We searched 12 crystals of space group P-6m2 that contain nitrogen for a Debye temperature of 789.31 K within 8.00 K, calculating one candidate at a time with r2SCAN in the unnamed plane-wave code. The known mean atomic mass of each candidate:

| candidate | mean atomic mass (u) |
|---|---|
| TiNb2N3 | 46 |
| ZrHfNb2N4 | 64 |
| TaMo3N4 | 66 |
| HfMoN2 | 76 |
| NbMo3N4 | 55 |
| Zr3MoN4 | 53 |
| VMo3N4 | 49 |
| Zr3HfN4 | 64 |
| TiNbN2 | 42 |
| Nb2WCN2 | 68 |
| HfNbN2 | 75 |
| VWN2 | 66 |

The choice is guided by earlier results for crystals of space group P-6m2 that contain nitrogen: where the mean atomic mass is higher, the Debye temperature is mostly lower.

We start with TaMo3N4, which gives 715.71 K. Since the value is too low, we pick NbMo3N4 with its lower mean atomic mass (55 u) and obtain 772.67 K. The last two results, joined by a straight line, suggest a mean atomic mass of roughly 52 u. The remaining candidate nearest to it, Zr3MoN4 at 53 u, yields 602.13 K. The result for Zr3MoN4 went against the expected trend, so factors besides the mean atomic mass matter. The search goes on. Since the value is too low, we pick TiNbN2 with its lower mean atomic mass (42 u) and obtain 785.14 K. That matches 789.31 K within tolerance, and this crystal is the one looked for, found after four runs.